Among 11 crystals of space group P4/mmm, we seek one with a shortest interatomic distance of 2.58 Å to within 0.03 Å, calculating the shortest interatomic distance with PBEsol in the unnamed code for one candidate at a time.

Each candidate is listed below together with its mean atomic mass, which is known beforehand.

| candidate | mean atomic mass (u) |
|---|---|
| FeSi2 | 37 |
| SrVHO2 | 34 |
| Ga2Cu | 68 |
| Ba2CuHgO4 | 75 |
| Rb2MnF5 | 40 |
| MnIr | 124 |
| MnPt | 125 |
| NiPt | 127 |
| TaRu | 141 |
| CuAu | 130 |
| K2PtBr4 | 85 |

In the case of crystals of space group P4/mmm, earlier work shows that a higher mean atomic mass is largely associated with a larger shortest interatomic distance, and the search is steered accordingly.

1. The first candidate, FeSi2, gives a shortest interatomic distance of 2.33 Å.
2. Since the result lies below the target, the next candidate should have a higher mean atomic mass. The choice is Ga2Cu (68 u), giving 2.48 Å.
3. From a linear estimate through the last two points, the target should lie at a mean atomic mass of approximately 89 u. We therefore calculate K2PtBr4 (85 u), the nearest remaining candidate, obtaining 2.43 Å.
4. For K2PtBr4, the value departed from the target rather than approaching it, which shows that the mean atomic mass is not the sole factor. Further candidates are considered. With the value too low, a higher mean atomic mass is sought, and MnIr (124 u) is selected. It returns 2.59 Å.

The target is reproduced within the tolerance, and this crystal is accordingly selected.